### Finding a target minimum direct gap among crystals that contain indium

The goal is a crystal with a minimum direct gap of 0.60 eV. A deviation of up to 0.08 eV is accepted. There are 16 crystals that contain indium to choose from. We calculate them one by one with PBE in GPAW. A separate relaxation with PBEsol gave the crystal structures used here.

The table below gives the known mean atomic mass of each candidate.

```
candidate   structure  mean atomic mass (u)
AlGaIn2N4          Pm                    48
YGa2InO6           R3                    44
VInO4          I4_1/a                    38
AlIn4P5            Cm                    64
YInH6O6           P-6                    22
In6WO12           R-3                    56
Y3Sc2InN6          Cm                    46
InCuCl4          R-3m                    53
Al2InN3         I-4m2                    35
Al2GaInS6          Cm                    43
NbInGe2O6      P4/mmm                    45
AlIn3N4          P3m1                    53
ScAlInN3         Imm2                    38
GaIn2P3          P3m1                    65
InCuBr4          R-3m                    83
Ga2In2AsP3       Pmm2                    67
```

In earlier results for crystals that contain indium, the mean atomic mass and the minimum direct gap mostly move in opposite directions. A higher mean atomic mass thus points to a smaller minimum direct gap. This guides the choice.

1. The first candidate is ScAlInN3. Its minimum direct gap comes out at 2.10 eV.
2. This is too high. So a crystal with a higher mean atomic mass is next: GaIn2P3, with a mean atomic mass of 65 u. It gives 0.63 eV.

This crystal meets the target of 0.60 eV. No more candidates need testing.